For LuInCu2 (Heusler), the pressure giving a maximum zone-centre phonon frequency without LO shift of 195 cm⁻¹ within 2 cm⁻¹ is located with PBE calculations in VASP. Only 0, 5, 10 and 15 GPa are supported as settings for new runs.

At 0 GPa, a value of 153 cm⁻¹ is obtained. A result below the target was obtained at the very first setting, which lay at one end of the range. Only one direction was therefore left open, and 10 GPa was run next, giving 182 cm⁻¹.

The linear estimate based on the last two runs is 14.5 GPa. Taking the nearest available setting, 15 GPa, yields 194 cm⁻¹. The target of 195 cm⁻¹ is thus met within the tolerance, and the search is concluded after three runs.